### Finding the strain along [001] under uniaxial stress that gives Si2GeSnO8 (Pm) a set mean nearest-neighbour distance

At which strain along [001] under uniaxial stress does the mean nearest-neighbour distance of Si2GeSnO8 (Pm) come to 1.8632 Å, within 0.0004 Å? We find out with MACE-MPA-0 in MACE. The runs exist for 0, +0.8, +1.6 and +2.4 %, and for no other settings.

The search starts at 0 %, with a result of 1.8543 Å. Physics points the way here: stretching a crystal usually moves its atoms apart. With the value too low, we pick +0.8 %. The result is 1.8573 Å. The last two runs give a linear estimate of about +2.37 %. We choose +2.4 %, the closest setting, and find 1.8631 Å. This is close enough. We end the search here.